Picking a crystal by its formation energy from crystals of space group P-4m2

Using PBEsol in Quantum ESPRESSO, I calculate the formation energy of 10 crystals of space group P-4m2 one by one until one comes to -2.9419 eV/atom, within 0.1000 eV/atom.

For each candidate I already have the mean atomic mass, shown in the table below.

```
candidate    mean atomic mass (u)
K2Ge2Br3Cl3                  57.0
HfNbO4                       55.9
YAlN2                        36.0
Ti2Pt2SiGe                   97.8
Ga3AsP2                      57.7
Co3Cu3Sb2                    76.4
ZrSnTe4                     120.1
Mn2CuAgAs2                   71.9
Mg2CdAsP                     53.4
Y2Ti2S3O3                    41.8
```

In earlier results for crystals of space group P-4m2, the mean atomic mass and the formation energy mostly rise together: a higher mean atomic mass usually means a higher formation energy. I let this guide the search.

I begin the search with ZrSnTe4 and obtain -0.3298 eV/atom. This is too high, so I take a crystal with a lower mean atomic mass next: HfNbO4, whose mean atomic mass is 55.9 u. It gives -3.0014 eV/atom. With this result I have found the crystal I was looking for.